Target: effective electron mass equal to 0.376 mₑ within 0.010 mₑ, among 14 crystals that contain sulfur. Method PBEsol, code Quantum ESPRESSO, one candidate per run.

Earlier calculations give the following minimum direct gaps for the candidates:

```
candidate     structure  minimum direct gap (eV)
Mg2Cd2TeSeS2       Amm2                     1.04
ZnCd2SeS2          Imm2                     1.00
Na2Li2SO            R3m                     2.25
SrPb3Se2S2         R-3m                     0.69
Zn3Hg2SeS4          R3m                     0.40
SrAl2B2S7           R32                     2.43
ZnCd2HgS4         P-4m2                     0.63
Cs2HgS2O6          R-3m                     1.83
Zn2CdS3           I-4m2                     1.55
LiSbS2             R-3m                     0.89
Sc2AlGaS6            Cm                     0.78
BaPb2S3           P-3m1                     1.09
Cd5Se2S3          I-4m2                     0.68
Zn2Cd2TeSeS2       Amm2                     0.55
```

In crystals that contain sulfur, the minimum direct gap and effective electron mass have mostly moved together in earlier results: a larger minimum direct gap, a larger effective electron mass. That is used to pick the next candidate. Starting with SrPb3Se2S2, the effective electron mass comes out as 0.177 mₑ. Below target, so the next candidate has a larger minimum direct gap: BaPb2S3 at 1.09 eV. It gives 0.232 mₑ. Fitting a line through the last two results gives a minimum direct gap of roughly 2.14 eV. Of the remaining crystals, Na2Li2SO comes closest with 2.25 eV, and gives 0.373 mₑ. Within tolerance: Na2Li2SO gives 0.373 mₑ. Total: three runs.